Which of 12 crystals of three elements has a maximum zone-centre phonon frequency without LO shift of 824.8 cm⁻¹, within 20.0 cm⁻¹? Candidates are calculated one at a time with PBE using the unnamed plane-wave code.

Each candidate has a known volume per atom from previous calculations. The table shows these values.

<table>
<tr><th>candidate</th><th>volume per atom (Å³)</th></tr>
<tr><td>AlInP2 (P-4m2)</td><td>23.4</td></tr>
<tr><td>Al3InO6 (R-3)</td><td>9.8</td></tr>
<tr><td>AlInO3 (R3c)</td><td>10.5</td></tr>
<tr><td>Sn4SeS7 (R3m)</td><td>24.9</td></tr>
<tr><td>MgGa2Sb2 (R-3m)</td><td>26.9</td></tr>
<tr><td>In6AsP5 (C222)</td><td>26.9</td></tr>
<tr><td>HfTiS4 (P-4m2)</td><td>19.5</td></tr>
<tr><td>Be3CuO4 (Amm2)</td><td>8.5</td></tr>
<tr><td>Ti2MnCo (P4/mmm)</td><td>13.1</td></tr>
<tr><td>ZnSiN2 (P3m1)</td><td>10.7</td></tr>
<tr><td>Sc4Ti3O12 (R-3)</td><td>10.9</td></tr>
<tr><td>Nb3GeO8 (P4/mmm)</td><td>10.7</td></tr>
</table>

For crystals of three elements, earlier data link volume per atom and maximum zone-centre phonon frequency without LO shift in opposite directions. A larger volume per atom mostly comes with a lower maximum zone-centre phonon frequency without LO shift. The search follows this link.

The first crystal tried is Sc4Ti3O12, with a maximum zone-centre phonon frequency without LO shift of 736.6 cm⁻¹.

The value is too low. The next crystal, Al3InO6, has a smaller volume per atom of 9.8 Å³. The result is 744.1 cm⁻¹.

This is too low. So a crystal with a smaller volume per atom is next: Be3CuO4, with 8.5 Å³. It gives 828.2 cm⁻¹.

This crystal meets the target. No further candidates were checked.